Matching a target transverse speed of sound within crystals of two elements

Which of 16 crystals of two elements has a transverse speed of sound of 2.28 km/s, within 0.07 km/s? The transverse speed of sound is calculated for one candidate at a time with PBEsol in VASP 6.6.1.

The mean atomic mass of each candidate is already known and is listed below:

<table>
<tr><th>candidate</th><th>structure</th><th>mean atomic mass (u)</th></tr>
<tr><td>BaAl4</td><td>I4/mmm</td><td>49</td></tr>
<tr><td>AlAg</td><td>R-3m</td><td>67</td></tr>
<tr><td>Ni3Ag</td><td>Cu3Au type</td><td>71</td></tr>
<tr><td>ScPt</td><td>CsCl type</td><td>120</td></tr>
<tr><td>SrSn</td><td>Cmcm</td><td>103</td></tr>
<tr><td>GaP</td><td>P4_2/mnm</td><td>50</td></tr>
<tr><td>SrAl2</td><td>P6/mmm</td><td>47</td></tr>
<tr><td>Ta2Nb</td><td>CdI2 type</td><td>152</td></tr>
<tr><td>TiNi3</td><td>Cu3Au type</td><td>56</td></tr>
<tr><td>InAu2</td><td>I4/mcm</td><td>170</td></tr>
<tr><td>TiMo3</td><td>P4/mmm</td><td>84</td></tr>
<tr><td>Na3P</td><td>P6_3/mmc</td><td>25</td></tr>
<tr><td>Cu7W</td><td>Fm-3m</td><td>79</td></tr>
<tr><td>CoSb</td><td>NiAs type</td><td>90</td></tr>
<tr><td>Cd2Rh</td><td>P4/mmm</td><td>109</td></tr>
<tr><td>RuP4</td><td>P2_1/c</td><td>45</td></tr>
</table>

The choice is guided by a trend seen in earlier results for crystals of two elements: those with a higher mean atomic mass mostly show a lower transverse speed of sound. The search starts with TiNi3, whose transverse speed of sound comes out as 3.60 km/s. To bring the value down, a crystal with a higher mean atomic mass is chosen: Cd2Rh, at 109 u. It gives 2.28 km/s. Since the value is within the tolerance, this crystal is the answer, and no further crystals need to be checked.